Crystals of space group P1 screened for formation energy

I used SevenNet-0 in SevenNet 0.13.0 to find which of 11 crystals of space group P1 reaches a formation energy of -1.871 eV/atom. The tolerance was 0.080 eV/atom, and each run covered one candidate. Each candidate's mean nearest-neighbour distance is known from earlier calculations, as follows:

| candidate | mean nearest-neighbour distance (Å) |
|---|---|
| Y2Al2GaInN6 | 2.002 |
| Na8TiSiO8 | 2.012 |
| SiGe2SnO8 | 1.724 |
| SrCa3In2Pd4 | 2.878 |
| AlIn3Bi2P2 | 2.610 |
| Si3Ge2Sn3 | 2.521 |
| SiGeSn2O8 | 1.773 |
| Al3GaIn2P2N4 | 2.049 |
| Ga3In5O12 | 2.037 |
| TiSiGe2N4O2 | 1.750 |
| K2Li8TaNbO10 | 2.016 |

For crystals of space group P1, earlier results link the two properties. Those with a larger mean nearest-neighbour distance mostly have a higher formation energy. I picked candidates on that basis. I started with Si3Ge2Sn3, which gives 0.230 eV/atom. The value is too high. Next came SiGe2SnO8, with a smaller mean nearest-neighbour distance of 1.724 Å. That gives -1.872 eV/atom. SiGe2SnO8 reaches -1.872 eV/atom, close enough to -1.871 eV/atom. It took two runs in total.